This search determined the pressure at which the effective hole mass of BaMgC2O6 (R-3c) equalled 2.956 mₑ within 0.100 mₑ, using PBEsol in CP2K. Before these calculations, all structures had been relaxed using PBE. At no setting other than 0, 4, 8, 12 and 16 GPa was a run possible.

At 12 GPa, the starting point, the result was 2.034 mₑ. The value lay below the target. Since a single run gave no direction, a second was made at 4 GPa, giving 3.012 mₑ. The result lay within the tolerance around the target of 2.956 mₑ, so no further run was made.